This problem asks for the thickness of a film with (10-10) faces that brings the ionisation energy of HgTe (wurtzite) to 5.074 eV, within 0.008 eV. Each run is an r2SCAN calculation in VASP 6.6.1. A run may be performed at each of the settings 4, 8, 12 and 15.9 Å, but at no other setting.

The first run, at 4 Å, gives 5.224 eV. The first run, at the extreme setting, gave a value that was too high, which leaves only one direction open. The run at 12 Å comes next and yields 5.090 eV.

The direction was correct but the step was insufficient. At 15.9 Å, further along, the result is 5.070 eV. This result is acceptable within the tolerance, which ends the search.

The following table records each of the runs described above, in the order in which they were made.

```json
[
  {"thickness (Å)": 4, "ionisation energy (eV)": 5.224},
  {"thickness (Å)": 12, "ionisation energy (eV)": 5.090},
  {"thickness (Å)": 15.9, "ionisation energy (eV)": 5.070}
]
```